## Data on Al2GaIn3Sb6 (P3m1): mean nearest-neighbour distance versus biaxial strain in the (11-20) plane

At which biaxial strain in the (11-20) plane does the mean nearest-neighbour distance of Al2GaIn3Sb6 (P3m1) come to 2.689 Å, within 0.001 Å? The question was answered with PBEsol calculations carried out in VASP 6.6.1. Runs are available at -1.5, -1, -0.5 and 0 % and at no other settings, which means the setting in question can only be one of these.

The first run, at 0 %, gives 2.711 Å. It is known that stretching a crystal usually moves its atoms apart. With the current value too high, this pointed the search toward -0.5 %, and the run there gave 2.705 Å. Drawing a straight line through the two most recent points puts the target at roughly -1.83 %, and the run at -1.5 %, the nearest available setting, yields 2.689 Å. Since the value is within the tolerance, the search ends at this run, having used three runs in total.